This report covers a search among 13 crystals that contain nitrogen for a mean nearest-neighbour distance of 1.67 Å within 0.02 Å. Each candidate is calculated separately with TPSS in VASP.

The known mean atomic mass of each candidate is listed below.

```
candidate  structure  mean atomic mass (u)
AlBN2         Pca2_1                    16
YInN2            R3m                    58
Zr2NbN3        P-3m1                    53
ZrHfN2F2       P-4m2                    56
HfMoN2          P312                    76
TiN          WC type                    31
ScN         P6_3/mmc                    29
Ti2Nb2CN3       Cmmm                    42
ZrHf2CN          R3m                    95
Lu2InN3        P-3m1                    84
Hf2SiN4        P-3m1                    63
AlIn3N4           Cm                    53
Al2InBN4        P3m1                    29
```

Among crystals that contain nitrogen, a higher mean atomic mass has mostly gone with a larger mean nearest-neighbour distance in earlier results, and the search uses this to choose the next candidate.

The search begins with ZrHf2CN, for which the result is 2.24 Å. This is too high, so a crystal with a lower mean atomic mass is next: ScN, with 29 u. It gives 2.15 Å. Since the result is above target, AlBN2 is chosen for its lower mean atomic mass of 16 u. It gives 1.67 Å. The value agrees with 1.67 Å within tolerance, which identifies this crystal as the one being searched for.